Finding the pressure that gives AlB5N6 (Amm2) a chosen minimum direct gap

The aim is to find the pressure that brings the minimum direct gap of AlB5N6 (Amm2) to 2.71 eV within 0.01 eV. We calculate this with PBE+D3(BJ) in VASP. We compute this quantity only at 0, 1.5, 3 and 4.5 GPa.

The search begins at 0 GPa, which yields 2.86 eV. Because the first run sits at an extreme setting and its value exceeds the target, every remaining candidate lies on one side. The next run uses 1.5 GPa and yields 2.78 eV. From a linear estimate, the target lies at about 2.8 GPa. The nearest setting we can use is 3 GPa, and it yields 2.71 eV. This run satisfies the tolerance and completes the search.